What pressure brings the band gap of SrPbBr4 (P4/nmm) to 1.704 eV? We accept anything within 0.030 eV and find it with rev-vdW-DF2 calculations in Quantum ESPRESSO 7.5. Keep in mind that runs are possible only at 0, 2, 4 and 8 GPa, and at no other setting.

A first run at 0 GPa gives 2.377 eV.
Starting at the edge of the available settings gave a value above what we want. Nothing lies past that edge, so the search can only continue inward, with 2 GPa. That run gives 2.135 eV.
The linear estimate from the last two runs is about 5.6 GPa. We take 4 GPa, the nearest setting we have, which gives 1.962 eV.
If we draw a straight line through the last two points, it hits the target near 7.0 GPa. So we run at 8 GPa, the closest available setting, and get 1.721 eV.
This result is close enough to the target of 1.704 eV, which ends the search.